This section seeks the pressure that brings the linear thermal expansion coefficient at 300 K of CaMg2Sb2 (P-3m1) to 10.58 ×10⁻⁶/K, within 0.30 ×10⁻⁶/K. The calculations are done with PET-OMAD-S in UPET. Only the settings 0, 2, 4, 6 and 8 GPa were available for the runs.

First, 0 GPa is tried, giving 16.16 ×10⁻⁶/K. A value that is too high at an end of the range leaves just one direction to go. So the search moves to 2 GPa. This run gives 13.50 ×10⁻⁶/K. According to a linear estimate from the last two runs, the target lies near 4.2 GPa. The closest available setting, 4 GPa, gives 11.51 ×10⁻⁶/K. Moving on in the same direction, the next run is at 6 GPa and gives 10.44 ×10⁻⁶/K. Since this result is close enough to the target of 10.58 ×10⁻⁶/K, the search ends.